Calculations with PBEsol in FLEUR were used to find the share of Mn replaced by Mg giving MnNi2Sn (Heusler) a maximum atomic spin moment of 3.478 μB, within 0.004 μB. The structures used here came from an earlier relaxation with PBE. Only the settings 0, 25, 50 and 75 % were available for the runs.

A first run at 0 % gave 3.564 μB.

With the first run already at the end of the available settings and its result too high, only one side was left to search. The run at 25 % followed and gave 3.513 μB.

From the last two runs, a linear estimate pointed to about 42 %. At 50 %, the nearest setting available, the result was 3.506 μB.

The step had helped but fell short, and a run further on at 75 % gave 3.480 μB.

The result fell within the tolerance, and no further runs were needed.

The runs were made in the following order.

| share replaced (%) | max. spin moment of an atom (μB) |
|---|---|
| 0 | 3.564 |
| 25 | 3.513 |
| 50 | 3.506 |
| 75 | 3.480 |